This section searches 13 crystals of space group P4mm for a density of 5.532 g/cm³ within 0.400 g/cm³. Each candidate is calculated in turn with PBE in the unnamed code. Each candidate comes with a known mean atomic mass, collected in the table below.

```
candidate  mean atomic mass (u)
K3OsAs                    76.49
AlH6                       4.72
ScHf2O2                   86.79
Bi3SbO3                  113.81
MnW2BiN                  129.12
HgPt3Ru                  177.38
Ca2Ta3O                  106.50
Os2ReAs3                 131.91
GeSnO2                    55.83
BiTe3                    147.94
Lu2SiBr2                 107.57
Ga3InSe2                  80.32
LiHf3Si                  114.10
```

Among crystals of space group P4mm, a higher mean atomic mass mostly goes with a higher density, according to earlier results. The search uses this to pick the next candidate.

We calculate ScHf2O2 first and obtain 8.379 g/cm³. Since the result is too high, the next candidate has a lower mean atomic mass. We choose GeSnO2 (55.83 u) and obtain 5.489 g/cm³. This crystal is the one the search looks for, so it ends here.